From 11 crystals of space group Pm-3m that contain carbon, a crystal is to be identified whose volume per atom is 10.3 Å³, within 0.2 Å³. The volume per atom is obtained one candidate at a time from PBE calculations in Quantum ESPRESSO 7.5. The table below lists the mean atomic mass of each candidate, which is already known.

```json
[
  {"candidate": "GaNi3C", "mean atomic mass (u)": 51.6},
  {"candidate": "Hf4CN3", "mean atomic mass (u)": 96.0},
  {"candidate": "AlCo3C", "mean atomic mass (u)": 43.2},
  {"candidate": "GaW3C", "mean atomic mass (u)": 126.7},
  {"candidate": "Nb4CN3", "mean atomic mass (u)": 53.2},
  {"candidate": "Ti3InC", "mean atomic mass (u)": 54.1},
  {"candidate": "Zr4CN3", "mean atomic mass (u)": 52.4},
  {"candidate": "ZnCo3C", "mean atomic mass (u)": 50.8},
  {"candidate": "ZnNi3C", "mean atomic mass (u)": 50.7},
  {"candidate": "Mg3TeC", "mean atomic mass (u)": 42.5},
  {"candidate": "Ti4CN3", "mean atomic mass (u)": 30.7}
]
```

Among crystals of space group Pm-3m that contain carbon, a higher mean atomic mass has in earlier results mostly gone with a larger volume per atom, and the search is guided accordingly.

The first crystal calculated is GaNi3C, with a result of 10.8 Å³.

As the value exceeds the target, the next candidate should have a lower mean atomic mass. This is AlCo3C, at 43.2 u, which gives 10.3 Å³.

The search is thus complete: this crystal meets the requirement within the tolerance.